This section seeks the biaxial strain in its plane for which Sn2TeSe (single layer) attains a band gap of 0.62 eV, allowing a deviation of 0.02 eV. The band gap is calculated with PBEsol using VASP 6.6.1. Runs were possible at -1, 0, +1 and +2 % only, and the discussion below is confined to these settings.

At +2 %, the initial calculation yields a value of 0.71 eV. The value obtained at the extreme setting used first is too high. This leaves only the settings on one side to be examined, beginning with +1 %, for which the calculation gives 0.63 eV. The deviation from the target is within the tolerance. The search is accordingly complete after two runs.